In this example, the question is which of 13 crystals that contain copper has a mean nearest-neighbour distance of 2.4883 Å, within 0.0400 Å. We calculate the mean nearest-neighbour distance for one candidate at a time, using rSCAN in VASP 6.6.1.

The following table shows the mean atomic mass of each candidate, known in advance.

```
candidate     structure  mean atomic mass (u)
Al5CuRh2             Pm                 50.53
AlCuIrRu           P4mm                 95.95
Ba2YCu3O7          Pmmm                 51.25
NiCu            WC type                 61.12
Al5Co2Cu             Pm                 39.54
GaInCu2O4         P-3m1                 46.95
AlInCu2O4         P-3m1                 41.61
Cu3Rh              Cmmm                 73.39
InCuSnBi           P3m1                126.51
Cu2Ag3AuSn2        Amm2                110.64
Cu4Au3PdSn4        Amm2                118.86
Cu3Au        Cu3Au type                 96.90
Ba2ScCu3O7         Pmmm                 47.87
```

Since earlier results for crystals that contain copper show that a higher mean atomic mass mostly comes with a larger mean nearest-neighbour distance, the mean atomic mass gives us a hint about where to look. Starting with Cu2Ag3AuSn2, the calculation yields 2.7810 Å. Because the result is too high, we choose Cu3Rh, whose mean atomic mass of 73.39 u is lower. Its result is 2.5721 Å. A straight line through the last two results puts the target at a mean atomic mass of about 58.45 u. Among the crystals left, NiCu comes nearest (61.12 u), and it gives 2.4717 Å. That value is close enough to the target of 2.4883 Å, and this crystal is the one the search was after. It took three runs.